### Matching a target band gap among crystals of space group I4/mcm that contain fluorine

Among 10 crystals of space group I4/mcm that contain fluorine, we look for one with a band gap of 7.841 eV, within 0.300 eV, calculating each candidate separately with PBEsol in Quantum ESPRESSO. The mean nearest-neighbour distance of each candidate is known from earlier calculations and is listed below.

| candidate | mean nearest-neighbour distance (Å) |
|---|---|
| CaCuF4 | 1.9699 |
| KCrF3 | 2.2283 |
| LiHF2 | 1.4162 |
| KClF4 | 1.9690 |
| KBrF4 | 2.0582 |
| CsAgF3 | 2.3220 |
| CaMnF4 | 2.1188 |
| KIF4 | 2.1644 |
| KHF2 | 1.5437 |
| CsHF2 | 1.6270 |

The choice here is guided by earlier results for crystals of space group I4/mcm that contain fluorine: a larger mean nearest-neighbour distance mostly comes with a smaller band gap.

1. The first candidate is CsHF2, and its band gap comes out as 6.585 eV.
2. The result lies below the target. The next candidate therefore has a smaller mean nearest-neighbour distance: KHF2, at 1.5437 Å, which gives 7.096 eV.
3. A linear estimate based on the last two results points to a mean nearest-neighbour distance of about 1.4223 Å, and LiHF2, the nearest remaining candidate at 1.4162 Å, yields 7.894 eV.

This crystal is the one that was looked for, and the search ends here.